At which biaxial strain in the (0001) plane does the band gap of LiCoO2 (R-3m) reach 1.09 eV, within 0.01 eV? I ran PBE calculations in GPAW to find out. Before these calculations, the structures had been relaxed with PBEsol. Calculations were possible at -1.5, -0.75, 0, +0.75 and +1.5 %, and at no other settings.

The first calculation, at 0 %, gives 1.12 eV. Above target. To see which way to go, the next run is at −0.75 %, with 1.15 eV.

A straight line through the last two runs reaches the target at about +0.75 %. The nearest available setting is +0.75 %, which gives 1.09 eV. This one is inside the tolerance, and the search ends with three runs.